Search over the share of Te replaced by Se for a target mean nearest-neighbour distance in Bi2Te3 (R-3m)

The target is a mean nearest-neighbour distance of 2.893 Å ± 0.006 Å for Bi2Te3 (R-3m). The share of Te replaced by Se is varied and each setting is evaluated with r2SCAN+D3(BJ) in the unnamed plane-wave code. Calculations are available only at the following settings: 0, 33.3, 66.7, 83.3 and 100 %.

An initial run at 0 % gives 3.097 Å. An extreme setting was tried first. Its result was too high, which leaves only the settings on one side of it. Of these, 33.3 % is run next and gives 3.007 Å. The step went the right way but fell short. A run further on, at 83.3 %, yields 2.911 Å. A straight line through the last two runs reaches the target at about 93 %. The nearest available setting, 100 %, gives 2.895 Å. The target of 2.893 Å is thus reached within tolerance after four runs.

The runs, in chronological order, are summarized in the following table.

```
share replaced (%)  mean nearest-neighbour distance (Å)
0                                                 3.097
33.3                                              3.007
83.3                                              2.911
100                                               2.895
```